We search 11 crystals of space group P4/mmm for one with a net spin moment per atom of 2.2 μB within 0.1 μB, calculating net spin moment per atom with WC in FLEUR MaX-R8.1 for one candidate at a time. Crystal structures were relaxed beforehand with PBEsol. Earlier calculations give the density of states near the Fermi level of each candidate:

```
candidate  DOS within 0.2 eV of the Fermi level (states/eV per atom)
Fe6CoNi                                                         0.87
Fe6NiPt                                                         1.02
Co3Cu                                                           1.09
Ga2FeCo                                                         0.74
ZrCrCN                                                          0.55
FeCoNiPt                                                        0.80
Al2CoIr                                                         0.31
CdCoO3                                                          0.56
FeNi                                                            0.64
Fe5Ni3Pt2                                                       0.71
FeNiPd2                                                         0.80
```

Earlier results for crystals of space group P4/mmm show that a higher density of states near the Fermi level mostly accompanies a larger net spin moment per atom. This trend guides the choice of candidates.

For FeNi, the first candidate, the calculated net spin moment per atom is 1.6 μB.

The last value lies below the target. Moving to a higher density of states near the Fermi level, FeCoNiPt (0.80 states/eV per atom) is calculated, and 1.4 μB is obtained.

FeCoNiPt departs from the assumed trend, so factors other than density of states near the Fermi level also contribute. The search continues. Next is Fe6NiPt, whose density of states near the Fermi level of 1.02 states/eV per atom is higher. Its result is 2.1 μB.

This crystal meets the criterion. The search ends after three runs.